Question: which of 9 crystals of two elements has a Debye temperature of 630 K, within 20 K? The Debye temperature is calculated for one candidate at a time, with PET-OMat-S in UPET.

Listed here: mean nearest-neighbour distance for every candidate, taken from earlier calculations.

| candidate | mean nearest-neighbour distance (Å) |
|---|---|
| Sc2Se3 (Immm) | 2.7015 |
| Ta5Mo3 (R32) | 2.6713 |
| CoCu2 (fluorite) | 2.3801 |
| ZrN (NiAs type) | 2.3005 |
| ZnSe (rock salt) | 2.6904 |
| Ir3Ru4 (R-3m) | 2.6909 |
| CrC (rock salt) | 2.0347 |
| CoIr (Pm) | 2.5499 |
| LaY (R-3m) | 3.6238 |

Guide for the choice: in earlier results for crystals of two elements, a larger mean nearest-neighbour distance mostly comes with a lower Debye temperature. Starting with Ir3Ru4, the Debye temperature comes out at 479 K. The result is below target. Next comes CoCu2, whose mean nearest-neighbour distance is smaller at 2.3801 Å, and it gives 173 K. For CoCu2 the value went the wrong way. The mean nearest-neighbour distance alone does not decide the outcome. To bring the value up, CrC is chosen (mean nearest-neighbour distance 2.0347 Å, smaller). Result: 863 K. On a linear estimate, the required mean nearest-neighbour distance is about 2.1513 Å. The nearest remaining crystal, ZrN with 2.3005 Å, gives 632 K. This is the crystal that was looked for, so the search stops here.